This section records a search for the share of Si replaced by Pb that brings the lattice parameter a of Si6GeSn (P-42m) to 6.3693 Å, with a tolerance of 0.0800 Å. All runs use PET-OMAD-S in UPET 0.3.1. Calculations are available only at the following settings: 0, 16.7, 50, 83.3 and 100 %.

The first run, at 16.7 %, gives 5.7678 Å. This is too low, and one run does not show which way to move, so a second run is made at 50 %. It gives 6.1492 Å. A linear estimate based on the last two runs gives about 69 %. Taking the nearest available setting, 83.3 %, the result is 6.5685 Å. The target of 6.3693 Å is bracketed by the neighbouring settings 50 % and 83.3 %, but neither result lies within the tolerance. The closest is 83.3 %, which gives 6.5685 Å. A linear interpolation between the two results suggests that the target would be reached at around 67 %. No setting is therefore selected.